### Pressure as a route to a target volume per atom in SiC (P6_3mc)

The aim is to find the pressure at which SiC (P6_3mc) has a volume per atom of 10.24 Å³, within 0.01 Å³. Each run is a PBEsol calculation in Quantum ESPRESSO 7.5. The available settings are 0, 2, 4 and 6 GPa, and no others can be run.

The first run, at 0 GPa, gives 10.33 Å³.

So far the result is too high. It is known that pressure lowers the volume per atom. This points to 2 GPa as the next setting, which gives 10.24 Å³.

This is within the tolerance. The search is complete.